**Picking out one of the crystals that contain carbon with a given band gap**

We have 12 crystals that contain carbon and want the one whose band gap is 3.4 eV, within 0.1 eV. Each candidate gets its own r2SCAN0 calculation in VASP, one after another. The geometries used here come from an earlier relaxation with PBE.

For every candidate the mean atomic mass is already known, and here it is:

| candidate | structure | mean atomic mass (u) |
|---|---|---|
| SiSnC2 | P-4m2 | 43 |
| SiPbC2 | P-4m2 | 65 |
| SiGeCSO | Cc | 32 |
| Sn2CO6 | C222 | 38 |
| TiSiC2 | P-4m2 | 25 |
| GeSiC2 | P-4m2 | 31 |
| Si3PbC4 | P3m1 | 42 |
| Si3GeC2S2O2 | P1 | 28 |
| SiGe3C2S2O2 | P1 | 37 |
| Si2CSO | Cc | 23 |
| CO2 | P4_12_12 | 15 |
| Ge2CSO | Cc | 41 |

Among earlier results for crystals that contain carbon, those with a higher mean atomic mass mostly have a smaller band gap, so that is what guides the choice here. Beginning with SiGeCSO, we get a band gap of 4.3 eV. The value lies above the target. A crystal with a higher mean atomic mass should help, so SiGe3C2S2O2 (37 u) is next, giving 3.8 eV. Following a straight line through the last two results lands at a mean atomic mass near 41 u. Ge2CSO, at 41 u, is the nearest remaining match, and it gives 3.4 eV. This is the one we wanted, and the search ends after three runs.